Searching crystals of space group I4/mmm for a wanted maximum zone-centre phonon frequency without LO shift

Here we have 10 crystals of space group I4/mmm, and we want the one whose maximum zone-centre phonon frequency without LO shift is 1009.4 cm⁻¹, give or take 30.0 cm⁻¹. The maximum zone-centre phonon frequency without LO shift of each candidate gets calculated with WC in SIESTA 5.4.2, one after the other. What we have to start with is the mean atomic mass of each one:

\begin{tabular}{lr}
\hline
candidate & mean atomic mass (u) \\
\hline
MgC2 & 16.11 \\
Cd2SiO4 & 45.27 \\
Ca2SiO4 & 24.61 \\
WSi2 & 80.00 \\
Y2AuO4 & 62.68 \\
Ti2N2O & 27.95 \\
BaAu2Se2 & 137.84 \\
BaLi2Se2 & 61.83 \\
HfAu2 & 190.81 \\
BaHg2As2 & 137.67 \\
\hline
\end{tabular}

Because earlier results for crystals of space group I4/mmm show a higher mean atomic mass mostly paired with a lower maximum zone-centre phonon frequency without LO shift, the mean atomic mass guides which candidate to try.

Starting with MgC2, we get a maximum zone-centre phonon frequency without LO shift of 1862.8 cm⁻¹. The value is too high. A crystal with a higher mean atomic mass is taken next, BaHg2As2 (137.67 u), and gives 158.0 cm⁻¹. Drawing a straight line through these two points, the target falls near a mean atomic mass of 76.96 u. Closest among the remaining crystals is WSi2 (80.00 u), which gives 447.5 cm⁻¹. This undershoots. The search turns to Ca2SiO4, whose mean atomic mass is lower at 24.61 u. The result is 756.2 cm⁻¹. So this is where the search ends up after four runs. From the results so far and the rule we used to steer it, the crystal we want should have a mean atomic mass between 16.11 u and 24.61 u, with 1009.4 cm⁻¹ as the goal. None of the candidates we haven't tried yet falls inside that range. The closest result was for Ca2SiO4, at 756.2 cm⁻¹.